**Finding the strain along [111] under uniaxial stress that gives Be2C (antifluorite) its desired minimum direct gap**

At which strain along [111] under uniaxial stress does the minimum direct gap of Be2C (antifluorite) reach 4.11 eV, within 0.01 eV? Calculations with WC in GPAW are used to answer this question. The atomic positions and cell shapes come from a prior relaxation at the r2SCAN level. Within this study, a crystal can be computed at -2.25, -1.5, -0.75 and 0 % only.

A first calculation at 0 % yields 4.25 eV.

Since the first run already used an extreme setting and its result came out too high, there was no choice about the direction of the next step. That step was −0.75 %, with a result of 4.18 eV.

A straight line through the last two runs reaches the target at about −1.50 %. The nearest available setting is −1.5 %, which gives 4.10 eV.

The result falls within the tolerance, which concludes the search.

The runs described above are gathered here in a single table, arranged in the order of their execution.

| strain (%) | minimum direct gap (eV) |
|---|---|
| 0 | 4.25 |
| −0.75 | 4.18 |
| −1.5 | 4.10 |